Screening crystals of four elements by bulk modulus

The question here is which of 14 crystals of four elements has a bulk modulus of 222.63 GPa, within 7.00 GPa. The bulk modulus is calculated one candidate at a time with SevenNet-0 in SevenNet.

The following table shows the volume per atom of the candidates, which is known from earlier calculations.

| candidate | structure | volume per atom (Å³) |
|---|---|---|
| TiSnPb2O6 | P4mm | 14.9 |
| Li2Cd2PN | R3m | 16.1 |
| ZnGa4CdO8 | C2/m | 11.3 |
| ZrSn3TeS7 | R3m | 25.2 |
| Hf2Ti3C2N3 | Cm | 10.8 |
| Al3GaIn6P10 | C2 | 24.0 |
| Mg4TeSeS2 | R3m | 26.7 |
| HfTi2Ni3Sn3 | Imm2 | 18.1 |
| Mn2Fe2Co3Pt7 | P4mm | 13.8 |
| TaV2Co6Ni3 | R-3m | 11.4 |
| LaYTi2S6 | Fm-3m | 19.5 |
| Hf2Ru2AsP | P-6 | 15.9 |
| BaSr2Hf3O9 | P4/mmm | 14.4 |
| MgHgTeSe | P3m1 | 32.4 |

Earlier results for crystals of four elements show that those with a larger volume per atom mostly have a lower value of the bulk modulus. This was used to guide the choice of candidates.

1. The first candidate is TiSnPb2O6, and its bulk modulus comes out as 61.29 GPa.
2. The result lies below the target, so Hf2Ti3C2N3 is tried next, as its volume per atom is smaller (10.8 Å³). It gives 258.77 GPa.
3. A straight line through the two latest results points to a volume per atom near 11.6 Å³. The remaining candidate closest to this is TaV2Co6Ni3 (11.4 Å³). The calculation yields 221.97 GPa.

This is within the tolerance of the target, so this crystal is the one that was looked for.